### Selecting among crystals that contain cadmium by minimum direct gap

Which of 9 crystals that contain cadmium has a minimum direct gap of 1.246 eV, within 0.030 eV? The minimum direct gap is calculated for one candidate at a time with PBE in GPAW 26.7.0. The crystal structures had been relaxed beforehand with a different method, r2SCAN. We know the mean atomic mass of all candidates beforehand. It is given in the table.

| candidate | structure | mean atomic mass (u) |
|---|---|---|
| InCdS2Cl | P2/m | 65.4 |
| Zn2CdHgTe2Se2 | Cmm2 | 107.1 |
| Cd2Sn3O8 | C2/m | 54.5 |
| Zn2Cd3HgS6 | Cm | 71.7 |
| Zn3CdTe2S2 | Cmm2 | 78.5 |
| Zn4CdSe4S | Imm2 | 72.2 |
| Cd6TeSe5 | Cm | 99.7 |
| Tl2CdGeTe4 | I-42m | 138.0 |
| MgCdGeSnO6 | R3 | 42.4 |

Among crystals that contain cadmium, a higher mean atomic mass has in earlier results mostly gone together with a smaller minimum direct gap. The search draws on this tendency. For Zn2Cd3HgS6, the first candidate, the calculation yields 0.937 eV. This is too low, so a crystal with a lower mean atomic mass comes next. It is Cd2Sn3O8, with a mean atomic mass of 54.5 u, and it gives 1.240 eV. This lies within the tolerance. This crystal is the one that was sought.